The minimum direct gap of Cd4Te2SeS (P3m1) should come to 0.50 eV (tolerance 0.01 eV). The biaxial strain in the (0001) plane is varied, and each setting is calculated with r2SCAN in GPAW 26.7.0. Calculations are limited to -1.5, -0.75, 0, +0.75 and +1.5 %.

The first setting tried is 0 %, which gives 0.60 eV. The value is above the target. To learn the direction, −1.5 % is tried next and gives 0.51 eV. That is within the tolerance of the target, so the search stops here.